# A crystal with a given minimum direct gap among crystals of three elements

Among 14 crystals of three elements, we look for one with a minimum direct gap of 5.04 eV, to within 0.20 eV. Candidates are calculated one after another with SCAN in VASP 6.6.1. The crystal structures had been relaxed with PBE before these calculations. Each candidate comes with its mean atomic mass, which is already known:

```
candidate	structure	mean atomic mass (u)
ScInN2	P4/mmm	46.9
ReTeS	F-43m	115.3
SiGe2C3	Cm	34.9
ZrHf3O8	Pmm2	62.9
LuGa3O6	R3	48.0
ZnPb3Se4	R-3m	125.4
AlBi3O6	Cm	75.0
LaNO4	I4_1/amd	36.2
ZnCdTe2	R3m	108.2
LiBiO3	R-3	52.8
Al3GaS6	R3	34.3
Hf3GeO8	P2/m	61.3
SrCO3	Pnma	29.5
MgCdO2	P4/mmm	42.2
```

Earlier results hold a useful trend for crystals of three elements. Their minimum direct gaps mostly fall as their mean atomic masses rise, so a higher mean atomic mass points to a smaller minimum direct gap, and this guides the choice.

For the first candidate, ReTeS, the result is 0.79 eV. The result is too low. With a lower mean atomic mass of 29.5 u, SrCO3 is next and gives 5.10 eV. That meets the tolerance. The search ends here after two runs.